This page records a search among 14 films with (110) faces for a surface energy of 0.93 J/m², within 0.03 J/m². Each candidate is calculated in turn with Stillinger-Weber in LAMMPS 22 Jul 2025. From earlier calculations, the following values of mean nearest-neighbour distance are available for the candidates:

```
candidate     crystal structure    film  mean nearest-neighbour distance (Å)
ZnTe(110)           zinc blende  10.9 Å                                2.642
CdS(110)            zinc blende  18.7 Å                                2.526
CdTe(110)           zinc blende  11.7 Å                                2.817
HgTe(110)           zinc blende   6.9 Å                                2.797
HgSe(110)           zinc blende   8.8 Å                                2.634
Cd3SeS2(110)             Cmc2_1   6.3 Å                                2.544
Zn2CdS3(110)             Cmc2_1   5.8 Å                                2.377
ZnSe(110)           zinc blende  10.0 Å                                2.455
GaN(110)            zinc blende   9.7 Å                                1.954
HgS(110)            zinc blende  18.7 Å                                2.537
CdSe(110)           zinc blende  11.0 Å                                2.620
ZnS(110)            zinc blende  15.2 Å                                2.340
CdZnS2(110)               I-42d   7.9 Å                                2.396
HgZnTe2(110)              I-42d   6.7 Å                                2.684
```

For films with (110) faces, earlier results indicate that the surface energy is mostly lower when the mean nearest-neighbour distance is larger. This trend was applied when selecting candidates.

For CdZnS2(110), the first candidate, a surface energy of 1.03 J/m² is calculated. Since the value is too high, a larger mean nearest-neighbour distance is looked for. ZnSe(110) (2.455 Å) is chosen and gives 0.95 J/m². This crystal is therefore the one that was sought, and the search ends after two runs.